Dependence of the mean nearest-neighbour distance of W4Se5S3 (Pm) on biaxial strain in the (001) plane

This section determines the biaxial strain in the (001) plane for which the mean nearest-neighbour distance of W4Se5S3 (Pm) is 2.4454 Å within 0.0010 Å. All runs use PET-MAD-S 1.6+D3(BJ) in UPET. Runs are available at -1.6, -0.8, 0, +0.8 and +1.6 % and at no intermediate or further settings.

Starting at 0 %, the calculated value is 2.4569 Å. Because stretching a crystal usually moves its atoms apart, a value that is too high indicates which side to search. The next setting was -1.6 %, and the result was 2.4456 Å. With 2.4456 Å at -1.6 %, the target is met after two runs.